At which strain along [0001] under uniaxial stress does the minimum direct gap of Al2O3 (R3m) reach 6.04 eV, within 0.01 eV? I answered this with HSE06@PBE calculations in GPAW. Structure relaxation was done earlier with PBEsol, and I kept those structures here. The only settings available for runs are -2.4, -1.2, 0, +1.2 and +2.4 %.

The first run, at 0 %, gives 6.00 eV. That is too low, and one run does not show which way to go, so I tried −1.2 %. It gives 6.02 eV. The linear estimate from the last two points is about −2.4 %. I ran the closest available setting, −2.4 %, and got 6.04 eV. This lies within the tolerance, which ends the search after three runs.